We search 11 crystals that contain tantalum for a formation energy of -0.90 eV/atom within 0.10 eV/atom, computing one candidate at a time with PBE in the unnamed plane-wave code.

The table below lists the mean atomic mass of every candidate, which is already known.

| candidate | structure | mean atomic mass (u) |
|---|---|---|
| TaNb4N5 | R-3m | 62 |
| Ta2Si4Ge5C | P3m1 | 71 |
| TaInSn2O6 | P4/mmm | 63 |
| Ta2Nb4C3 | C2/m | 86 |
| Sc2TaNbO8 | C2 | 41 |
| Ta6FeNi | Pm-3 | 150 |
| HfTi2TaNb2N6 | Pmm2 | 60 |
| TiTa2CN2 | Pm | 75 |
| TaO2 | I4_1/amd | 71 |
| TaMoCN | P3m1 | 76 |
| TaW | Cmmm | 182 |

Past results for crystals that contain tantalum guide the search. In these crystals a higher mean atomic mass mostly means a higher formation energy.

For TaMoCN, the first candidate, you obtain -0.43 eV/atom.

That is too high, so the next candidate has a lower mean atomic mass: TaNb4N5, with 62 u. It gives -0.94 eV/atom.

The value is close enough to -0.90 eV/atom, so this crystal is the answer.